Using the unnamed code with PBE+D3(BJ), I searched for the pressure at which the mean nearest-neighbour distance of AlAgTe2 (Amm2) comes to 2.764 Å, within 0.001 Å. The runs are limited to the following settings: 0, 0.5, 1 and 2 GPa.

Starting at 1 GPa gives 2.760 Å.

Pressure usually brings the atoms closer together. Given that the value is too low, 0.5 GPa is the sensible next setting, and it gives 2.764 Å.

Good enough. The search ends here, after two runs in total.